Our candidates are 11 crystals that contain cadmium. The goal is a maximum zone-centre phonon frequency without LO shift of 302.6 cm⁻¹, within 20.0 cm⁻¹. Each calculation uses MACE-MPA-0 in MACE 0.3.16 and covers one crystal. The table below lists the bulk modulus for every candidate, taken from earlier calculations.

| candidate | structure | bulk modulus (GPa) |
|---|---|---|
| In4CdAs4Se | R3m | 50 |
| MnCdTe2 | P-3m1 | 48 |
| Cd4Te2SeS | P3m1 | 38 |
| AlInCdO4 | Imma | 142 |
| ZnCdSnO4 | Imma | 125 |
| Cd5HgTe6 | P3m1 | 33 |
| Mg2CdSnS4 | P4/mmm | 63 |
| MgSc2Al2CdO8 | Pm | 157 |
| Mg4ZnCdAs4 | Pm | 45 |
| InCdSbS | R3m | 43 |
| Cd5Se4O | I4/mmm | 55 |

Earlier results for crystals that contain cadmium link the two properties: a higher bulk modulus mostly comes with a higher maximum zone-centre phonon frequency without LO shift. This holds for crystals that contain cadmium, and we use it to guide the choice.

We begin with Cd5HgTe6 and get 145.4 cm⁻¹. That is too low. So next we pick a crystal with a higher bulk modulus: Mg2CdSnS4, at 63 GPa. It gives 298.6 cm⁻¹. That is close enough to 302.6 cm⁻¹. This crystal is the one we wanted.